Among 16 crystals that contain phosphorus, I looked for one with a Young's modulus of 100 GPa within 9 GPa, calculating the Young's modulus with PET-MAD-S 1.6 in UPET for one candidate at a time.

Table 1 lists the volume per atom of each candidate, taken from earlier calculations.

```
candidate,volume per atom (Å³)
Ga2In2BiSbP2 (P3m1),28.0
Al2Ga2SbAsP2 (Pm),23.1
GaIn4Sb2P3 (R3m),28.1
Ga3In3Sb5P (Pm),30.3
Al4PN3 (Pm),12.5
In3SbP2 (C222),28.5
Al5Ga3P4N4 (P1),15.0
AlGaSbP (P3m1),24.8
Lu4PN3 (Pm-3m),15.3
HfNbP2 (P-3m1),17.1
Al2GaP3 (P3m1),20.4
Nb6AsP5 (Cm),16.2
In2AsP (R3m),27.0
Ga2InAsP2 (Imm2),22.8
Cs2Rb2PCl (R-3m),45.8
Ru2Mo2P3C (P3m1),13.1
```

Within crystals that contain phosphorus, earlier calculations show that the Young's modulus mostly moves against the volume per atom, such that a larger volume per atom means a lower Young's modulus. The search followed this trend.

1. I started the search with Al4PN3, whose Young's modulus came out as 225 GPa.
2. This is too high, so I turned to a crystal with a larger volume per atom: AlGaSbP, whose volume per atom is 24.8 Å³. It gave 85 GPa.
3. Drawing a straight line through the two most recent points, I expect the target at a volume per atom of roughly 23.5 Å³. I therefore calculated Al2Ga2SbAsP2, whose volume per atom of 23.1 Å³ is the closest left, and obtained 97 GPa.

This matches the target of 100 GPa within the tolerance, so the search ended here after three runs.